# Finding the strain along [110] under uniaxial stress that gives Co2Cu2SbAs (P4mm) a chosen maximum atomic spin moment

For Co2Cu2SbAs (P4mm), the maximum atomic spin moment should reach 0.216 μB, within 0.008 μB. The task is to find the strain along [110] under uniaxial stress at which this happens. Each run is a PBE calculation in GPAW 26.7.0. Results can be computed for -0.75, 0, +0.75 and +1.5 %, but not for any other setting.

A first run is made at 0 %. It gives 0.237 μB. The result is above the target. With only one run, the direction is not yet known. A second run at -0.75 % gives 0.197 μB. No setting meets the target of 0.216 μB. It falls between the results for -0.75 % and 0 %, which are neighbours. Both results miss the tolerance. The best choice is -0.75 %, which gives 0.197 μB. Linear interpolation puts the target at about -0.39 %.